Question: at which volume per atom does the pressure of BP (zinc blende) reach -6.2 GPa, within 0.4 GPa? Calculations with PBEsol+D3(BJ) in the unnamed plane-wave code are used to answer it. Only the following settings can be checked: 10.852, 11.26, 11.682 and 11.756 Å³.

At 11.682 Å³, the starting point, the result is -5.4 GPa. Current result: too high. It is known that a smaller volume means a higher pressure. That points to 11.756 Å³, which gives -6.4 GPa. That is within tolerance of the target, so the search stops here. Between the runs, interpolation puts exactly -6.2 GPa at about 11.7412 Å³.